The aim is to find the biaxial strain in the (0001) plane at which HgPbTeSe (P6_3mc) has a minimum direct gap of 0.55 eV, within 0.01 eV. The minimum direct gap is calculated with PBE+D3(BJ) in VASP. Calculations are available only at 0, +0.8, +1.6 and +2.4 %.

The search begins at +0.8 %, with a result of 0.59 eV. This is too high, and one run does not show in which direction to go, so a second run is made at 0 %. It gives 0.63 eV. A straight line through the two latest runs meets the target at roughly +1.60 %. The next run is therefore at +1.6 %, the nearest available setting, giving 0.55 eV. With this result inside the tolerance, the search is complete after three runs.